Among 11 crystals of four elements, the aim is to find one with a Debye temperature of 200.77 K, within 6.00 K. The Debye temperature is calculated with PET-MAD-S 1.6 in UPET 0.3.1, one candidate at a time. The following table gives the known mean atomic mass of each candidate.

| candidate | structure | mean atomic mass (u) |
|---|---|---|
| AlGa3InSb5 | R3m | 96 |
| In5SbAs3P | R3m | 95 |
| Be2SiSnSb4 | I-4 | 81 |
| Ti4PdPt3Ge4 | P-43m | 98 |
| GaIn2Te2Se | Immm | 106 |
| Cu3Ag2PdSn2 | Pm | 94 |
| Ta2WCN2 | P3m1 | 98 |
| AlGa2In4As7 | C2 | 82 |
| MgHgTeSe | R3m | 108 |
| Li3AgPd2H4 | Amm2 | 35 |
| Pb6Te3Se2S | C2/m | 151 |

For crystals of four elements, the Debye temperature has mostly decreased as the mean atomic mass increased in earlier results. The choice of the next candidate follows this pattern. AlGa2In4As7 is calculated first. The result is 273.63 K. The target lies below this value. The next crystal should have a higher mean atomic mass, and Ti4PdPt3Ge4, at 98 u, is chosen. Its result is 331.86 K. For Ti4PdPt3Ge4, the value moved the wrong way. The mean atomic mass alone does not determine the result. Further candidates are examined. Since the result is too high, a candidate with a higher mean atomic mass is chosen. Pb6Te3Se2S has a mean atomic mass of 151 u and gives 173.71 K. This result is too low. A crystal with a lower mean atomic mass is taken next. This is MgHgTeSe, with a mean atomic mass of 108 u, and it gives 168.90 K. The result for MgHgTeSe moved away from the target, against the rule of thumb. The mean atomic mass is therefore not all that counts. The search goes on. Since the result is too low, a candidate with a lower mean atomic mass is chosen. GaIn2Te2Se has a mean atomic mass of 106 u and gives 201.68 K. It meets the target of 200.77 K within the tolerance. The search ends after five runs.